The aim is to find, among 11 crystals of space group Fmm2 that contain arsenic, a crystal with a shear modulus of 25.0 GPa, allowing 0.7 GPa. Calculations with PET-OMat-S in UPET 0.3.1 are done for one candidate after another. Earlier calculations provide the mean nearest-neighbour distance for all of the candidates, summarised in the table that follows.

\begin{tabular}{lr}
\hline
candidate & mean nearest-neighbour distance (Å) \\
\hline
Al3GaSb2As2 & 2.557 \\
Li2Ag2Sn2Sb3As & 2.716 \\
Ga4In4SbAs5P2 & 2.535 \\
Al2In2SbAs3 & 2.571 \\
AlGa3Sb2As2 & 2.560 \\
Al4Sb2AsP & 2.494 \\
Mg6SbAs2P & 2.655 \\
Al3BAs2P2 & 2.193 \\
Ga3InAs2N2 & 2.174 \\
Al2Ga2As3P & 2.429 \\
Al2GaInSb2As2 & 2.583 \\
\hline
\end{tabular}

Earlier results give a useful pointer here: among crystals of space group Fmm2 that contain arsenic, those with a larger mean nearest-neighbour distance tend, in most cases, to have a lower shear modulus.

1. The first candidate is Li2Ag2Sn2Sb3As, and its shear modulus comes out as 13.3 GPa.
2. As the value is too low, the next candidate should have a smaller mean nearest-neighbour distance. For Al4Sb2AsP, with 2.494 Å, the calculation gives 34.6 GPa.
3. A linear estimate from the last two results suggests a mean nearest-neighbour distance near 2.594 Å. The closest remaining candidate is Al2GaInSb2As2, with 2.583 Å, which yields 28.8 GPa.
4. From a linear estimate based on the last two results, the target should lie at a mean nearest-neighbour distance near 2.641 Å. The nearest remaining candidate, Mg6SbAs2P at 2.655 Å, gives 26.1 GPa.

Taken together, the results so far and the rule that guided the search place the wanted crystal at a mean nearest-neighbour distance between 2.655 Å and 2.716 Å. None of the untried candidates falls in that range, so the search ends here without a match. The closest result came from Mg6SbAs2P, with 26.1 GPa.